## Finding the biaxial strain in the (0001) plane that gives ScInO3 (R32) a chosen density

Using SevenNet-0 in SevenNet, we look for the biaxial strain in the (0001) plane that brings the density of ScInO3 (R32) to 5.347 g/cm³, within 0.008 g/cm³. The runs are restricted to 0, +1, +2 and +3 %. No other settings can be used.

The search begins with a run at 0 %, giving 5.448 g/cm³.

So far the result is too high, and we know that stretching a crystal usually lowers its density. That points to +2 % as the next setting. It gives 5.347 g/cm³.

That is within the tolerance, and the search is complete.